Using PET-MAD-S 1.6 calculations in UPET 0.3.1, one crystal at a time, we look among 9 crystals that contain tantalum for a formation energy of −0.7857 eV/atom, within 0.0300 eV/atom.

From earlier calculations we have the volume per atom for each candidate. These values are shown below.

| candidate | volume per atom (Å³) |
|---|---|
| TaWMo2N4 (Pmm2) | 10.27 |
| TaRe2 (I4/mmm) | 15.74 |
| TaNbSi4 (P2) | 14.36 |
| Ti2Ta2VC5 (R-3m) | 10.31 |
| ScTaB2 (Pmn2_1) | 11.97 |
| Hf2Ta3C5 (I4/mmm) | 11.61 |
| TaMoSi2 (R-3m) | 16.16 |
| TaNbN2 (P-62m) | 10.82 |
| LuTaZnPt (P4mm) | 18.07 |

The search is guided by a trend seen in earlier results for crystals that contain tantalum. In these, the ones with a larger volume per atom mostly have a higher formation energy as well.

First we calculate LuTaZnPt and obtain a formation energy of −0.4695 eV/atom. This is too high, so we turn to a crystal with a smaller volume per atom: TaRe2, whose volume per atom is 15.74 Å³. It gives −0.1756 eV/atom. The step to TaRe2 went against the rule of thumb and away from the target. The volume per atom alone does not settle the matter, so we go on. We are above the target and therefore move to a smaller volume per atom. For Hf2Ta3C5, at 11.61 Å³, we find −0.8939 eV/atom. The straight line through the two latest results meets the target at a volume per atom of about 12.23 Å³. Among the remaining crystals ScTaB2, with 11.97 Å³, is closest, and its result is −0.7777 eV/atom. We have therefore found the crystal we were looking for, after four runs in total.